To identify which of 10 crystals that contain indium has a formation energy of -0.398 eV/atom within 0.070 eV/atom, we calculate the candidates one at a time with PW91 in GPAW 26.7.0. We list the known mean atomic mass of all candidates below.

```
candidate     structure  mean atomic mass (u)
In2CdO4          spinel                  58.0
Ga5InSbAs2P3         Pm                  69.0
In3SbAs2          I-4m2                 102.7
Ga5InSb2AsP3         Pm                  72.9
ScAl2InO6            R3                  31.0
AlGaInAs3          Imm2                  72.7
Ba2InAgO4        P4/mmm                  70.2
Al2In2As3P         Amm2                  67.4
MnInCu2         Heusler                  74.2
AlGaIn2Se6        P-6m2                  80.0
```

In earlier results for crystals that contain indium, the formation energy is mostly higher where the mean atomic mass is higher. This guides which candidate we examine next.

1. The search begins with Ga5InSb2AsP3, which yields -0.271 eV/atom.
2. Being above the target, this points to a crystal with a lower mean atomic mass, and Ba2InAgO4, at 70.2 u, yields -1.845 eV/atom.
3. Being below the target, this points to a crystal with a higher mean atomic mass, and AlGaInAs3, at 72.7 u, yields -0.361 eV/atom.

This crystal is the one sought, and the search ends.